This section looks for the biaxial strain in its plane that gives Bi2TeSeS (single layer) a maximum zone-centre phonon frequency without LO shift of 239.10 cm⁻¹, allowing a tolerance of 1.00 cm⁻¹. The calculations were carried out with PBEsol in the unnamed plane-wave code. The calculations were limited to the settings -1.5, -0.75, 0, +0.75 and +1.5 %. Any answer therefore refers to one of these values rather than to a point in between.

Starting at 0 % gives a value of 228.39 cm⁻¹.

This is too low, and one run does not show which way to go, so a second run was made at −1.5 %. It gives 238.45 cm⁻¹. Since this is within the tolerance, the search stopped at this point, having taken two runs.